We search for the biaxial strain in the (111) plane at which the in-plane stress of Sc3InN4 (P-43m) reaches 1.2 GPa within 0.2 GPa, computing each run with PET-OMat-S+D3(BJ) in UPET. The setup permits runs at -1, -0.5, +0.5 and +1 %. No intermediate or further settings enter the calculation.

At +1 %, the first calculation yields 2.3 GPa. The current value is too high. Since more stretching needs more tensile stress, the search moves to +0.5 %, which gives 1.2 GPa. With this result inside the tolerance around the target of 1.2 GPa, the search concludes after two runs.